Finding a target volume per atom among crystals of three elements

The question was which of 10 crystals of three elements had a volume per atom of 15.062 Å³, within 0.500 Å³. It was answered by PBEsol calculations in GPAW 26.7.0, one candidate after another. Each candidate's mean atomic mass was known beforehand, as listed here.

| candidate | structure | mean atomic mass (u) |
|---|---|---|
| Nb2SiC | R-3m | 56 |
| NbCrGe | P3m1 | 73 |
| Mn3InN | Pm-3m | 59 |
| K2TiCl6 | Fm-3m | 38 |
| InCuSn | P4mm | 99 |
| InCu2Sn | Cmmm | 90 |
| ZrHfC2 | P4/mmm | 73 |
| YScO3 | P-3m1 | 36 |
| Pb2SeS | R-3m | 131 |
| InMo4Se8 | F-43m | 87 |

Among crystals of three elements, a higher mean atomic mass mostly went with a larger volume per atom in earlier results, and the search made use of this.

1. The first calculation, for InMo4Se8, gave a volume per atom of 20.723 Å³.
2. To bring the value down, a lower mean atomic mass was needed. Mn3InN, with a mean atomic mass of 59 u, came next and gave 11.270 Å³.
3. This was too low, so a crystal with a higher mean atomic mass came next: NbCrGe, with a mean atomic mass of 73 u. It gave 15.344 Å³.

This was the crystal that had been looked for, and the search ended after three runs.